A crystal with a chosen band gap among crystals that contain gallium

Among 12 crystals that contain gallium, which one has a band gap of 3.029 eV to within 0.100 eV? I find out by calculating candidates one by one with PBEsol, in VASP. Earlier calculations give the following values of mean nearest-neighbour distance for the candidates.

| candidate | structure | mean nearest-neighbour distance (Å) |
|---|---|---|
| Y3ScGa2N6 | Cm | 2.06 |
| GdGa3B3 | R3m | 1.96 |
| Al3GaSb3As | Cm | 2.57 |
| AlGa2AsP2 | I-4m2 | 2.38 |
| ZnGa2CdCu2S6 | P1 | 2.29 |
| Gd2AlGaO6 | C2/m | 2.00 |
| AlGa2BP4 | P-42m | 2.15 |
| Zr2GaInN4 | Cmmm | 2.24 |
| ScAl2GaN4 | I-4 | 1.93 |
| Ga3P2N | P3m1 | 2.15 |
| Ga3In3As4P2 | Cm | 2.46 |
| ScAl3Ga4O12 | R3 | 1.90 |

In earlier results for crystals that contain gallium, crystals with a larger mean nearest-neighbour distance mostly had a smaller band gap. I rely on this when picking the next candidate.

GdGa3B3 comes first and gives 0.000 eV. To bring the value up I take ScAl3Ga4O12, whose mean nearest-neighbour distance of 1.90 Å is smaller. It yields 4.005 eV. A straight line through the last two results puts the target at a mean nearest-neighbour distance of about 1.91 Å. Of the candidates left, ScAl2GaN4 comes nearest with 1.93 Å, and it gives 3.047 eV. This crystal fits 3.029 eV, and it ends the search after three runs.